We searched for the biaxial strain in the (001) plane that brought the Fermi velocity of Ta (bcc) to 6.216 ×10⁵ m/s, to within 0.002 ×10⁵ m/s, using r2SCAN calculations in the unnamed code. Only a fixed set of settings was available for the simulations: -1, -0.5, 0, +0.5 and +1 %.

The initial run was made at +0.5 % and gave 6.154 ×10⁵ m/s. That was too low, and a single run could not show which way to go, so a second run followed at 0 %. It gave 6.193 ×10⁵ m/s. According to a linear estimate from the last two points, the target lay at about -0.29 %. The run at -0.5 %, the nearest setting, gave 6.212 ×10⁵ m/s. That step went the right way but not far enough, so the next run was at -1 %, further on. It gave 6.216 ×10⁵ m/s. This result fell within the tolerance, so no further runs were needed. In all, the search took four runs.